**Choosing the thickness of a film with (10-10) faces that gives PtBi (NiAs type) a wanted work function**

We look for the thickness of a film with (10-10) faces at which PtBi (NiAs type) has a work function of 4.754 eV. A deviation of up to 0.030 eV is accepted. The calculations use PBEsol in GPAW. Calculations are available only at 3.8, 7.6, 11.3 and 15.1 Å.

The first run is at 7.6 Å. It gives 4.281 eV. This is too low. With one run, the right direction is unknown. The second run uses 11.3 Å. Its result is 4.207 eV.

The change moved away from the target. So the search turns to 3.8 Å, on the other side. The result is 4.745 eV. The result falls inside the tolerance. The search is complete.